This search covers 13 crystals that contain zinc. It looks for a volume per atom of 21.4 Å³, within 0.9 Å³. Each run is a PET-MAD-S 1.6 calculation in UPET 0.3.1 for a single candidate.

The following table gives each candidate with its mean atomic mass, known beforehand.

```
candidate           mean atomic mass (u)
LiZn (Fd-3m)                       36.16
MgZnF4 (I4_1/amd)                  27.61
ZnIn2Te4 (I-4)                    115.06
ZnGeSbP (Pmm2)                     72.69
ZnHg4Te5 (R3m)                    150.57
Mg4ZnCd3Se3S5 (Cm)                 56.07
Li2Zn5Pt5 (Cmm2)                  109.68
MgZnSe2 (R3m)                      61.91
ZnCdTe2 (Pmc2_1)                  108.25
CdZnS2 (P3m1)                      60.48
MgZn4SeS4 (R3m)                    49.30
Zn4TeSe3 (Amm2)                    78.25
ZnSnO3 (R3c)                       46.42
```

Guide for the search: earlier results for crystals that contain zinc. In these, the volume per atom is mostly larger where the mean atomic mass is higher.

Run 1: ZnCdTe2. Result: 31.7 Å³.

Since the value is too high, MgZnSe2 follows. Its mean atomic mass of 61.91 u is lower. The calculation gives 24.5 Å³.

Linear estimate: mean atomic mass of about 41.96 u. Nearest remaining candidate: ZnSnO3, at 46.42 u. Result: 11.3 Å³.

The last two results define a straight line. It reaches the target near a mean atomic mass of 58.27 u. Mg4ZnCd3Se3S5 is the nearest candidate left, at 56.07 u. It gives 24.5 Å³.

The target should lie near a mean atomic mass of 53.80 u, by a straight line through the last two results. MgZn4SeS4 has 49.30 u, the nearest value left. The calculation gives 20.8 Å³.

The condition is fulfilled by this crystal. No further candidates are examined.